The task is to determine the strain along [010] under uniaxial stress that brings the density of Rb2Cr2O7 (C2/c) to 3.593 g/cm³ ± 0.008 g/cm³, by calculations with LDA in VASP 6.6.1. No setting other than -3, -1.5, 0, +1.5 and +3 % is available for a run.

The search begins at −1.5 %, which gives 3.680 g/cm³. So far the result is too high. It is known that stretching a crystal usually lowers its density. The search therefore moves to +1.5 %, which gives 3.598 g/cm³. The target was 3.593 g/cm³. This result is within the tolerance, so no further run is needed.